## Finding the biaxial strain in the (110) plane at which Na3BrCl2 (I4/mmm) reaches a target static permittivity

Calculations with PBEsol in VASP were used to determine the biaxial strain in the (110) plane at which Na3BrCl2 (I4/mmm) attains a static permittivity of 7.82, within 0.07. Only the settings 0, +1, +2 and +3 % are accessible in the present set of runs.

Starting from 0 %, we obtain 6.38.

+1 % was tried next, because the first run, made at the end of the range of settings, gave a value that was too low and left candidates on one side only. It gave 6.65.

Continuing beyond the previous setting to +2 % gives 7.10.

Linear estimation from the last two results places the target near +3.6 %, so we ran +3 %, which yields 7.80.

The result agrees with the target of 7.82 within the tolerance, so the search stopped here.